**Setting the density of states near the Fermi level of CuSnO2 (single layer) by variation of biaxial strain in its plane**

A search was made for the biaxial strain in its plane that brought the density of states near the Fermi level of CuSnO2 (single layer) to 0.23 states/eV per atom, within 0.01 states/eV per atom, using calculations with PBEsol in VASP. The calculations were restricted to 0, +0.8, +1.6 and +2.4 %, and no other settings were available.

At +0.8 %, the initial calculation yielded 0.27 states/eV per atom.

The result exceeded the target. With only one run, the direction of change was not yet known, so a further run was made at 0 %, which gave 0.23 states/eV per atom. The value was within the tolerance, so the search concluded after two runs.